Using UPET at the PET-OMat-S+D3(BJ) level, we calculate the elastic constant C12 of 11 crystals of space group R3m that contain chlorine one at a time until a value of 66.53 GPa, within 2.00 GPa, is found.

The table below gives the formation energy of each candidate, taken from previous calculations.

| candidate | formation energy (eV/atom) |
|---|---|
| Zn2NCl | -0.40 |
| Mg2PCl | -0.91 |
| NaAgCl2 | -1.25 |
| Hf2BrN2Cl | -2.02 |
| Zr2BrN2Cl | -1.98 |
| LaNbN2Cl2 | -1.60 |
| Mg2AsCl | -0.87 |
| NiICl | -0.60 |
| LiYNCl | -1.79 |
| Ti2BrN2Cl | -1.61 |
| LiAgCl2 | -1.30 |

Previous results for crystals of space group R3m that contain chlorine reveal an inverse correlation: those with a higher formation energy mostly exhibit a lower elastic constant C12. This informs the order of evaluation.

1. We begin with NiICl, for which the elastic constant C12 is 34.33 GPa.
2. With the value too low, a lower formation energy is sought, and LiAgCl2 (-1.30 eV/atom) is selected. It returns 22.61 GPa.
3. The calculation for LiAgCl2 runs against the rule of thumb, moving away from the target, so the formation energy cannot be the only guide. We continue with the remaining candidates. With the value too low, a lower formation energy is sought, and Hf2BrN2Cl (-2.02 eV/atom) is selected. It returns 84.20 GPa.
4. The last two results, joined by a straight line, point to a formation energy of about -1.81 eV/atom. Among the candidates left, LiYNCl is nearest, with -1.79 eV/atom, and gives 65.26 GPa.

As this matches the target within the tolerance, the crystal sought has been found and the search terminates.